Finding the biaxial strain in the (0001) plane that gives InF3 (R-3c) a target strain normal to the plane

For InF3 (R-3c) we ask which biaxial strain in the (0001) plane gives a strain normal to the plane of 1.0 % within 0.1 %. The answer comes from a series of PBEsol calculations carried out in VASP. Keep in mind that runs are possible only at -1.5, -0.75, +0.75 and +1.5 %.

The first run, at +1.5 %, gives −1.0 %. The current value is too low, and since a crystal that is stretched in a plane usually gets thinner across it, we choose +0.75 % for the next run. It yields −0.5 %. From the last two runs, a straight line suggests −1.50 %. We take the nearest available setting, −1.5 %, and obtain 1.0 %. With this, we are within the tolerance of the target, and no further runs are needed.

All the runs above appear in the table below, in the order in which they were performed.

```
strain (%)  normal strain (%)
1.5                      −1.0
0.75                     −0.5
−1.5                      1.0
```